Which of 11 crystals of three elements has a maximum zone-centre phonon frequency without LO shift of 280 cm⁻¹, within 20 cm⁻¹? We calculate the maximum zone-centre phonon frequency without LO shift for one candidate at a time, using MACE-MPA-0 in MACE. Earlier calculations provide a useful starting point. The table lists the bulk modulus of every candidate.

| candidate | structure | bulk modulus (GPa) |
|---|---|---|
| VCrP2 | Imm2 | 163.64 |
| TiCrN2 | P6_3/mmc | 224.39 |
| ScAlAs2 | I4_1/amd | 79.28 |
| TaV4C5 | I4/mmm | 322.56 |
| TaCo2Cu | P3m1 | 142.20 |
| ScSbO4 | I4_1/amd | 150.41 |
| ZrNbC2 | Pmmn | 296.77 |
| HfTa2O6 | I4/mmm | 294.56 |
| AlGaAu | P4mm | 69.07 |
| HfGeO4 | Pc | 183.82 |
| Hf3WO8 | Pmmm | 268.29 |

Among crystals of three elements, a higher bulk modulus has mostly gone with a higher maximum zone-centre phonon frequency without LO shift in earlier results. This helps us decide which candidate to try.

We start the search with Hf3WO8 and obtain 660 cm⁻¹.

That is too high, so next we pick a crystal with a lower bulk modulus: ScAlAs2, at 79.28 GPa. It gives 270 cm⁻¹.

That is close enough to 280 cm⁻¹, and the search ends with this crystal.